# Screening films that contain selenium for a target surface energy

The task is to find a crystal with a surface energy of 0.23 J/m² among 10 films that contain selenium. A result within 0.01 J/m² counts. We run PBEsol in Quantum ESPRESSO, one candidate at a time. From earlier calculations, we have the following values of mean nearest-neighbour distance.

```
candidate        crystal structure    film  mean nearest-neighbour distance (Å)
TeSe(110)                   P4/mmm   8.6 Å                                 2.78
CdCuSe2(11-20)                 R3m   4.0 Å                                 2.35
CdHgTeSe(11-20)               P3m1   8.9 Å                                 2.65
Cd5Se2S3(11-20)                R3m   8.4 Å                                 2.50
Pd4Se(001)                 P-42_1c   8.5 Å                                 2.45
Pb5TeSe2S2(100)               I4mm   4.3 Å                                 2.80
Bi2SeO2(101)                I4/mmm  11.1 Å                                 2.36
PdSe2(010)                    Pa-3  12.5 Å                                 2.46
ZnSe(10-10)               wurtzite   3.4 Å                                 2.37
Cd2SeS(11-20)                 P3m1   6.3 Å                                 2.51
```

Here a rule from films that contain selenium helps. As the mean nearest-neighbour distance goes up, the surface energy mostly goes down in these crystals. We choose accordingly.

The first candidate is Pd4Se(001). Its surface energy comes out at 1.45 J/m². Too high, so the next pick has a larger mean nearest-neighbour distance. That is Pb5TeSe2S2(100), at 2.80 Å, and it comes out at 0.24 J/m². So this is the crystal that matches the target of 0.23 J/m². The search ends.